For InBPN (P3m1), which pressure gives a minimum optical phonon frequency of 124 cm⁻¹, to within 1 cm⁻¹? Calculations with PBEsol, run in VASP, will tell us. Calculations can only be run at the following settings: 0, 4, 8 and 12 GPa.

We start at 8 GPa, which gives 120 cm⁻¹. The value is too low. A second run, at 12 GPa, is needed to see which direction helps, and it gives 117 cm⁻¹. A linear estimate from the last two runs puts the target at about 2.7 GPa. The nearest setting we can use is 4 GPa, giving 124 cm⁻¹. This result is close enough to the target, so no further runs are needed.